The task is to find a strain along [0001] under uniaxial stress for BN (wurtzite). At that strain along [0001] under uniaxial stress, the density should be 3.555 g/cm³, within 0.005 g/cm³. Calculations with PET-MAD-S 1.6+D3(BJ) in UPET answer this. The settings at which a calculation may be performed are restricted to -1, 0, +1 and +2 %.

A first calculation at 0 % gives 3.524 g/cm³. So far the result was too low. It is known that stretching a crystal usually lowers its density. That pointed to -1 % as the next setting. The run gave 3.556 g/cm³. The target is 3.555 g/cm³, and this is within the tolerance. We stop here.